The aim was to find the biaxial strain in the (001) plane that brings the band gap of LiIn2CuSe4 (I-4) to 1.288 eV, within a tolerance of 0.007 eV, on the basis of GLLB-SC calculations carried out in GPAW 26.7.0. The crystal structures used in these calculations had previously been relaxed at the PBE level. Runs can be carried out only at -3.6, -2.4, -1.2 and 0 %, with no intermediate settings.

A first calculation at -2.4 % gives a value of 1.343 eV. The result lies above the target. Because the direction of change is not yet known, a second run at 0 % was performed, which gives 1.430 eV. The linear estimate based on the last two runs is about -3.9 %, and the closest setting that can be used, -3.6 %, gives 1.289 eV. Since this is within the tolerance, the search is complete after three runs.